### Tuning the volume per atom of Na5BrCl4 (R-3m) by biaxial strain in the (0001) plane

For Na5BrCl4 (R-3m), the biaxial strain in the (0001) plane that gives a volume per atom of 23.509 Å³, within 0.030 Å³, is sought with PET-OMat-S calculations in UPET. Runs can be made at -2.25, -1.5, -0.75 and 0 % and at no other settings.

Run one: 0 %, with 23.970 Å³. It is known that stretching a crystal usually gives it more volume. With the current value too high, the next setting is -0.75 %, giving 23.739 Å³. A linear estimate from the last two runs puts the target near -1.50 %. The closest setting, -1.5 %, yields 23.513 Å³. That is close enough to 23.509 Å³, within tolerance, so no further run is made.